The question is at which share of P replaced by As the band gap of CdGeP2 (I-42d) reaches 1.565 eV, within 0.060 eV. Calculations with HSE06 in the unnamed code answer it. Calculations are available only at 0, 25, 50, 75 and 100 %, so the answer must be chosen from these settings.

The search begins at 50 % with a value of 1.059 eV. The value is too low so far, and the direction of change is not yet known, so 75 % is tried next. The result is 0.743 eV. The last two points, joined by a straight line, meet the target at roughly 10 %. The closest available setting is 0 %, with a result of 1.680 eV. Between 0 % and 50 % the value passes the target, so the search continues at 25 %, which gives 1.355 eV. Between the neighbouring settings 0 % and 25 % the result crosses 1.565 eV, but no available setting lands within the tolerance. The closest is 0 %, at 1.680 eV. A linear estimate puts the crossing at about 9 %.